**RuSn2 (I4/mcm): choice of strain along [100] under uniaxial stress for a target volume per atom**

For RuSn2 (I4/mcm), the strain along [100] under uniaxial stress is varied until the volume per atom comes within 0.01 Å³ of 19.53 Å³. All runs use r2SCAN in VASP. Runs are available only at -2.4, -1.6, -0.8 and 0 %.

First run: 19.62 Å³ at 0 %. So far the result is too high. Since stretching a crystal usually gives it more volume, the search moves to -0.8 %. The value there is 19.55 Å³. The last step went the right way but not far enough. The next run is at -2.4 %, further on. It gives 19.43 Å³. Between -2.4 % and -0.8 % the value crosses the target. -1.6 % is chosen from that interval. The result there is 19.49 Å³. The target of 19.53 Å³ is bracketed by -1.6 % and -0.8 %. These are adjacent settings. Neither result lies within the tolerance. -0.8 % gives the closest value, 19.55 Å³. On a straight line between the two, the target is reached at about -1.07 %.